We seek the strain along [001] under uniaxial stress that brings the volume per atom of Sc3In2N5 (C2/m) to 12.286 Å³. The tolerance is 0.006 Å³. Calculations use PBE in SIESTA 5.4.2. Calculations are available only at -0.5, 0, +0.5 and +1 %.

We start at 0 %. This gives 12.245 Å³.

So far the value is too low. The next setting is +0.5 %, chosen because stretching a crystal usually gives it more volume. It gives 12.285 Å³. This value is close enough to 12.286 Å³. The search is complete after two runs.